**Tuning the mean nearest-neighbour distance of ZnSiAs2 (I-42d) by share of As replaced by Sb**

At which share of As replaced by Sb does the mean nearest-neighbour distance of ZnSiAs2 (I-42d) reach 2.492 Å, within 0.008 Å? Calculations with r2SCAN in the unnamed code answer this. Calculations can be done at 0, 25, 50, 75 and 100 % and at no other setting.

Starting at 25 %, the result is 2.415 Å. Too low as it stands, the result leaves the direction open, so a second run is made at 0 %, giving 2.387 Å. A straight line through the last two runs reaches the target at about 94 %. The nearest setting available is 100 %, which gives 2.605 Å.

A straight line through the two latest results crosses the target near 48 %. The closest available setting is 50 %, and it yields 2.466 Å. Since the target falls between the results at 50 % and 100 %, a run at 75 %, which lies between the two, comes next and gives 2.487 Å. This is within the tolerance, and the search ends.